On the biaxial strain in the (110) plane required for a prescribed volume per atom of Ag3Au5 (I4/mmm)

We determine the biaxial strain in the (110) plane at which the volume per atom of Ag3Au5 (I4/mmm) reaches 16.881 Å³ to within 0.010 Å³, using PBEsol calculations performed with VASP. In the present work, only the settings -1, 0, +1 and +2 % were accessible to calculation.

The first run, at 0 %, gives 16.814 Å³. The value obtained so far is too low. Since stretching a crystal usually gives it more volume, the next run used +2 %, which gave 16.945 Å³. The straight line through the preceding two runs meets the target at roughly +1.0 %. At the nearest available setting, +1 %, the result is 16.881 Å³. This value lies within the tolerance, and the search therefore ends after three runs.

All runs described above are collected in the table below, in chronological order.

| strain (%) | volume per atom (Å³) |
|---|---|
| 0 | 16.814 |
| 2 | 16.945 |
| 1 | 16.881 |